Among 15 crystals of three elements, we look for a Fermi velocity of 9.569 ×10⁵ m/s within 0.200 ×10⁵ m/s, running PW91 calculations in Quantum ESPRESSO 7.5 for one candidate at a time. The following table collects the mean nearest-neighbour distance of the candidates from earlier calculations.

```
candidate,structure,mean nearest-neighbour distance (Å)
TaW2Mo,P4/mmm,2.78
TaNbMo,P3m1,2.78
TaInS2,P-6m2,2.59
Li2InRh,F-43m,2.74
ZrSiC2,P4/mmm,2.24
MgAuSn,half-Heusler,2.82
ZrTaC2,P-6m2,2.27
ZrMoC2,P-6m2,2.22
TaWMo,P3m1,2.77
CdAg2Ge,Heusler,2.92
Li2GaAu,F-43m,2.70
ZrVC2,P4/mmm,2.21
TiWC,R3m,2.11
HfNbN,P3m1,2.22
Li2GaRh,F-43m,2.60
```

Earlier results for crystals of three elements show that those with a larger mean nearest-neighbour distance mostly have a higher Fermi velocity, and this guides the choice. First we calculate ZrVC2 and obtain 3.876 ×10⁵ m/s. The result is too low, so we move to a crystal with a larger mean nearest-neighbour distance: CdAg2Ge, with 2.92 Å. It gives 9.636 ×10⁵ m/s. The result identifies this crystal as the one sought, which completes the search.